Calculations with PBEsol in SIESTA 5.4.2 were used to establish at which biaxial strain in the (001) plane the density of Mg3CdO4 (Pm-3m) comes to 4.765 g/cm³, with a tolerance of 0.010 g/cm³. Runs can be carried out at -2, -1, 0, +1 and +2 % and at no other settings.

The first setting tested was 0 %, giving 4.824 g/cm³.

Because stretching a crystal usually lowers its density, a result that is too high indicates on which side the next setting lies. +1 % was therefore run, giving 4.762 g/cm³. The required value of 4.765 g/cm³ is reproduced within the tolerance. No further settings were tried.